**Crystals that contain oxygen: identification of a crystal with a target minimum direct gap**

Target: a minimum direct gap of 1.161 eV, within 0.200 eV. Candidates: 9 crystals that contain oxygen. Method: r2SCAN+D3(BJ) in GPAW 26.7.0, one candidate per run. Geometry relaxation had been carried out with PBE+D3(BJ) and was not repeated here.

Known values of the mean atomic mass for all candidates are given in the following table.

```
candidate	mean atomic mass (u)
AlHO2 (Pnma)	15.00
LiInO2 (P4/nmm)	38.44
ZnO (P4_2/mnm)	40.69
AlHO2 (Pmmn)	15.00
MgH2O2 (P-3m1)	11.66
GeO2 (P-3m1)	34.88
Ge2CO2 (I-4m2)	37.85
AgIO4 (I-42m)	49.79
GeO2 (I4/m)	34.88
```

For crystals that contain oxygen, earlier results indicate that a higher mean atomic mass mostly goes with a smaller minimum direct gap. The next candidate is chosen on this basis.

Starting with LiInO2, the result is 1.681 eV. Too high. Moving to a higher mean atomic mass, the next run is ZnO (mean atomic mass 40.69 u), with a result of 1.181 eV. This meets the target of 1.161 eV, so the search ends with this crystal after two runs.